Which value of the share of Na replaced by Li gives NaCNO (R3m) the required lattice parameter b

In this exercise we ask at which share of Na replaced by Li the lattice parameter b of NaCNO (R3m) reaches 3.69 Å, within 0.02 Å. We answer it with PBE calculations in Quantum ESPRESSO. The available settings are limited to 0, 33.3, 66.7 and 100 %.

Run one is at 66.7 % and yields 3.42 Å. The value is below the target, but a single run does not show the direction. A second run at 0 % gives 3.70 Å. This is within the tolerance, so the search ends here. Interpolated between the calculated points, the exact value of 3.69 Å falls near 2.4 %.